### A target lattice parameter b for Ca2OF2 (Cmmm): search over the pressure

The pressure is sought at which the lattice parameter b of Ca2OF2 (Cmmm) reaches 12.7676 Å, within 0.0400 Å. This is answered by calculations with PBEsol in VASP. Calculations can be carried out at 0, 1.5, 3 and 4.5 GPa, and at no other settings.

First, 1.5 GPa is tried. It gives 13.2125 Å. 4.5 GPa is chosen next. The reason is that the current value is too high and pressure usually shortens the lattice parameters. The run at 4.5 GPa gives 12.7741 Å. At 4.5 GPa, 12.7741 Å is obtained. This meets the target of 12.7676 Å. In all, two runs were made.